For ZnO (zinc blende), the biaxial strain in the (111) plane is sought at which the density equals 5.61 g/cm³ to within 0.01 g/cm³. The calculations employ PET-MAD-S 1.6 and were run in UPET. Calculations can be carried out only at the following settings: -2, -1, 0, +1 and +2 %.

The initial run was made at 0 % and produced 5.73 g/cm³. Because stretching a crystal usually lowers its density, a value that is too high indicates which side of the range to pursue. The run at +1 % was chosen on that basis and yields 5.67 g/cm³.

On a straight-line estimate through the last two results, the target lies at about +2.0 %. The next run was therefore made at +2 %, the nearest possible setting, and gave 5.61 g/cm³. This lies within the tolerance of the target, and the search is concluded after three runs.

A summary of every run described above follows, listed in the order in which the runs were completed.

```
strain (%)  density (g/cm³)
0                      5.73
1                      5.67
2                      5.61
```